This section reports on a search for the strain along [100] under uniaxial stress at which CeNO4 (Cmcm) attains a transverse strain of -0.675 %, with a tolerance of 0.090 %. All runs use MACE-MPA-0 in MACE 0.3.16. Calculations can be carried out only at the following settings: -3, -1.5, +1.5 and +3 %.

The initial run was made at -1.5 % and produced 0.501 %. Because a crystal that is stretched in one direction usually shrinks across it, a value that is too high indicates which side of the range to pursue. The run at +3 % was chosen on that basis and yields -0.881 %.

The target lies between the results at -1.5 % and +3 %, so the next run was made at +1.5 %, which lies between them. It gave -0.452 %. No setting meets the tolerance. The neighbouring settings +1.5 % and +3 % give results on either side of the target of -0.675 %, but neither lies close enough to it. The closer of the two is +3 %, at -0.881 %. Linear interpolation between the two results places the target at approximately +2.3 %.